This entry records the search for the share of P replaced by As at which the mean nearest-neighbour distance of CdSnP2 (I-42d) reaches 2.570 Å, within 0.004 Å. Each run is a PBEsol calculation performed in VASP. Calculations are available only at the following settings: 0, 25, 50, 75 and 100 %.

Starting at 50 %, the value obtained is 2.560 Å. Being too low, this value calls for a second run, since the direction cannot be inferred from one point. At 25 % the result is 2.540 Å. As the last step increased the distance from the target, the direction is reversed and a run at 100 % follows. It yields 2.628 Å. Between 50 % and 100 % the value passes through the target, so a run at 75 % is made in that interval. It returns 2.571 Å. The result is within the tolerance, so no further run is needed. In total, four runs were made. An interpolation between the calculated points places the exact value of 2.570 Å at roughly 72.7 %.